At which strain along [001] under uniaxial stress does AlAgSe2 (I-42d) have a volume per atom of 24.60 Å³? A deviation of up to 0.01 Å³ is accepted. The search uses r2SCAN calculations run in the unnamed plane-wave code. Runs are possible only at the following settings: -1, 0, +1 and +2 %.

The first setting is 0 %. It yields 24.62 Å³. Status: the value is too high. Known relation: stretching a crystal usually gives it more volume. Next setting: -1 %. Result: 24.56 Å³. The search ends without a match. The target, 24.60 Å³, falls between the results for -1 % and 0 %. These two settings are adjacent. Neither lies within the tolerance. The best result is 24.62 Å³, obtained with 0 %. Interpolating linearly gives about -0.3 %.